Finding the pressure that gives Ni (fcc) a target density of states near the Fermi level

The question here is at which pressure the density of states near the Fermi level of Ni (fcc) reaches 1.58 states/eV per atom, within 0.01 states/eV per atom. We answer it with PBEsol calculations in Quantum ESPRESSO 7.5. Calculations are possible at 0, 3, 6 and 12 GPa, and at no other settings.

At 0 GPa, the first calculation comes out at 1.63 states/eV per atom. With the first run at the end of the range already too high, every remaining candidate lies on one side. The workflow picks 3 GPa and obtains 1.60 states/eV per atom. Drawing a straight line through the last two points puts the target near 5.0 GPa. We run at 6 GPa, the closest setting we can use, and get 1.58 states/eV per atom. This is within the tolerance of the target, so the search stops here.